Problem: find the biaxial strain in the (0001) plane for which the density of states near the Fermi level of Co3Pt2 (P-3m1) is 0.944 states/eV per atom, within 0.005 states/eV per atom. Method: calculations with PBEsol+SOC, carried out in VASP 6.6.1. All crystal structures had first been relaxed with PBEsol, and the calculations start from these. Only the settings -1.5, -0.75, 0, +0.75 and +1.5 % are available for the runs, so the answer has to be one of these.

We start at 0 %. The result is 0.968 states/eV per atom. The value lies above the target, but from one run we cannot tell which way to move. A run at +0.75 % gives 0.999 states/eV per atom. A linear estimate based on the last two runs gives about -0.58 %. Running at the nearest setting, -0.75 %, yields 0.943 states/eV per atom. This is within the tolerance of the target, so the search ends here.

To close, the runs are gathered in one table, kept in the order in which they were made.

```
strain (%)  DOS within 0.2 eV of the Fermi level (states/eV per atom)
0                                                               0.968
0.75                                                            0.999
-0.75                                                           0.943
```